At which strain along [111] under uniaxial stress does the mean nearest-neighbour distance of Ni3S4 (Fd-3m) reach 2.209 Å, within 0.001 Å? Calculations with PET-OMat-S in UPET answer this. The choice of setting is restricted to -1.5, 0, +1.5 and +3 %.

At +1.5 %, the first result is 2.213 Å.

With the value too high and given that stretching a crystal usually moves its atoms apart, the next run uses -1.5 %. It gives 2.204 Å.

The last two runs, joined by a straight line, reach the target at about +0.2 %. The run at 0 %, the nearest setting, yields 2.209 Å.

The result is within the tolerance, so the search stops here, after three runs.